# Strain along [1-100] under uniaxial stress required for a target mean nearest-neighbour distance in Hf6CN5 (P-3m1)

The aim is to find the strain along [1-100] under uniaxial stress at which Hf6CN5 (P-3m1) has a mean nearest-neighbour distance of 2.2513 Å, to within 0.0005 Å. Calculations were performed with r2SCAN using VASP. Results exist for the settings -1, -0.5, 0, +0.5 and +1 % only. Intermediate settings were not computed.

The search begins at 0 %, where the result is 2.2562 Å. As stretching a crystal usually moves its atoms apart, and the value obtained so far was too high, the search continued with -0.5 %. The result was 2.2515 Å. The result is close enough to 2.2513 Å, so no further runs are needed. The search took two runs.